## Which pressure gives the wanted maximum zone-centre phonon frequency without LO shift for VO2 (P4_2/mnm)

To find the pressure that gives VO2 (P4_2/mnm) a maximum zone-centre phonon frequency without LO shift of 747 cm⁻¹ (within 3 cm⁻¹), I ran the unnamed code with PBEsol at several settings. The calculations can only be done at 0, 2.5, 5 and 10 GPa, so those are the values to pick from.

First I tried 0 GPa. The result was 696 cm⁻¹. Since the first setting sits at the edge of the range and fell short, only one direction is open. I ran 5 GPa next. The result is 722 cm⁻¹.

A straight line through the two latest results hits the target near 9.8 GPa. The nearest setting is 10 GPa, and there the result was 747 cm⁻¹. This lies within the tolerance of the target. The search took three runs.